## Screening crystals of space group Pm by mean nearest-neighbour distance

The task is to find which of 13 crystals of space group Pm has a mean nearest-neighbour distance of 2.0647 Å, to within 0.0200 Å. We work through the candidates one by one. The calculations use MACE-MPA-0 in MACE 0.3.16. We already know the mean atomic mass for all candidates. The table shows these values.

```json
[
  {"candidate": "Nb3Pd4WSi4", "mean atomic mass (u)": 83.4},
  {"candidate": "Pd3PtSiGe3", "mean atomic mass (u)": 95.0},
  {"candidate": "CoPd5Si2Ge", "mean atomic mass (u)": 80.0},
  {"candidate": "Fe3NiCuPt", "mean atomic mass (u)": 80.8},
  {"candidate": "Ga4AsPN2", "mean atomic mass (u)": 51.6},
  {"candidate": "ZrPt7Si8", "mean atomic mass (u)": 105.1},
  {"candidate": "ZrNi2PtSi4", "mean atomic mass (u)": 64.5},
  {"candidate": "Zr2Ni2SiGe3", "mean atomic mass (u)": 68.2},
  {"candidate": "Co2NiIrGe4", "mean atomic mass (u)": 82.4},
  {"candidate": "Co6NiRu", "mean atomic mass (u)": 64.2},
  {"candidate": "ZrHfSiGeO8", "mean atomic mass (u)": 41.5},
  {"candidate": "LaY3O6", "mean atomic mass (u)": 50.2},
  {"candidate": "ZrHfNb2O8", "mean atomic mass (u)": 48.6}
]
```

I used a trend from earlier results for crystals of space group Pm. In these, a higher mean atomic mass mostly comes with a larger mean nearest-neighbour distance.

We start with CoPd5Si2Ge. The result is 2.4114 Å.

This is too high. So we pick a crystal with a lower mean atomic mass: LaY3O6, with 50.2 u. It gives 2.2944 Å.

The value is too high, so the next crystal needs a lower mean atomic mass. We try ZrHfSiGeO8 (41.5 u) and get 1.8003 Å.

A straight line through the last two results puts the target at a mean atomic mass of about 46.2 u. Of the crystals left, ZrHfNb2O8 comes closest, at 48.6 u. It gives 2.0524 Å.

That matches the target of 2.0647 Å within the tolerance. The search ends with this crystal.